At which thickness of a film with (100) faces does the density of states near the Fermi level of TaWN2 (Imm2) reach 0.65 states/eV per atom, within 0.02 states/eV per atom? PBE calculations in SIESTA 5.4.2 are used to find out. Calculations are available only at 4.4, 5.8, 7.3 and 8.8 Å.

Starting from 7.3 Å gives 0.49 states/eV per atom. With the value too low and only one point so far, the next calculation is placed at 5.8 Å, which yields 0.64 states/eV per atom. This is within the tolerance, so the search ends after two runs.